Tuning the density of W3Te4Se2 (P3m1) through the strain along [1-100] under uniaxial stress

We vary the strain along [1-100] under uniaxial stress for W3Te4Se2 (P3m1). The goal is a density of 9.014 g/cm³, within 0.010 g/cm³. The calculations use r2SCAN+rVV10 in VASP 6.6.1. The runs are limited to -1.6, -0.8, 0, +0.8 and +1.6 %.

A first run at 0 % gives 9.087 g/cm³.

The result so far is too high. We know that stretching a crystal usually lowers its density. So the next run uses +1.6 %. It gives 8.994 g/cm³.

The target lies between the results at 0 % and +1.6 %. So the next run is at +0.8 %, between the two. It gives 9.042 g/cm³.

No setting meets the tolerance. The neighbouring settings +0.8 % and +1.6 % bracket the target of 9.014 g/cm³. The closest result comes from +1.6 % and is 8.994 g/cm³. A straight line between the two results gives about +1.27 % for the target.